Finding a target lattice thermal conductivity at 300 K among crystals with the half-Heusler structure

Sought is a crystal among 11 crystals with the half-Heusler structure whose lattice thermal conductivity at 300 K is 10 W/(m K) (within 1 W/(m K)). Candidates are calculated one after the other with PET-OMAD-S, using UPET. The Debye temperature of each candidate, known from earlier calculations, is listed in the table below.

\begin{tabular}{lr}
\hline
candidate & elastic Debye temperature (K) \\
\hline
YNiSb & 341.2 \\
HfPdSi & 302.1 \\
NbRhSi & 437.1 \\
ScNiSb & 381.3 \\
NbRhPb & 247.0 \\
HfNiSn & 320.7 \\
NbRhGe & 386.9 \\
ZrPdSi & 353.8 \\
ScPdSb & 298.2 \\
ScPtSb & 284.3 \\
TiCoSb & 399.2 \\
\hline
\end{tabular}

Among crystals with the half-Heusler structure, a higher Debye temperature has mostly been found together with a higher lattice thermal conductivity at 300 K in earlier results. The choice of the next candidate was guided by this. First, HfPdSi is tried, giving 36 W/(m K). With the result above the target, NbRhPb is calculated next, as its Debye temperature of 247.0 K is lower. This yields 10 W/(m K). With this, the sought crystal is found, and no further candidates were calculated.